Selection by Fermi velocity from crystals with the rock-salt structure

I ask which of 10 crystals with the rock-salt structure has a Fermi velocity of 8.40 ×10⁵ m/s, within 0.10 ×10⁵ m/s, and calculate the Fermi velocity for one candidate at a time with PBEsol in Quantum ESPRESSO 7.5.

I list the mean nearest-neighbour distance of each candidate as found in earlier calculations.

```json
[
  {"candidate": "CuS", "mean nearest-neighbour distance (Å)": 2.40},
  {"candidate": "InSb", "mean nearest-neighbour distance (Å)": 3.02},
  {"candidate": "GaSb", "mean nearest-neighbour distance (Å)": 2.85},
  {"candidate": "GaP", "mean nearest-neighbour distance (Å)": 2.54},
  {"candidate": "HfAs", "mean nearest-neighbour distance (Å)": 2.68},
  {"candidate": "PtSi", "mean nearest-neighbour distance (Å)": 2.50},
  {"candidate": "NbC", "mean nearest-neighbour distance (Å)": 2.22},
  {"candidate": "VH", "mean nearest-neighbour distance (Å)": 1.95},
  {"candidate": "NiSb", "mean nearest-neighbour distance (Å)": 2.59},
  {"candidate": "ScSb", "mean nearest-neighbour distance (Å)": 2.90}
]
```

In earlier results for crystals with the rock-salt structure, crystals with a larger mean nearest-neighbour distance mostly had a higher Fermi velocity. I rely on this when picking the next candidate.

I start with NiSb and obtain 8.83 ×10⁵ m/s.

To bring the value down I take GaP, whose mean nearest-neighbour distance of 2.54 Å is smaller. It yields 8.34 ×10⁵ m/s.

With this result the crystal matches the target, and I stop.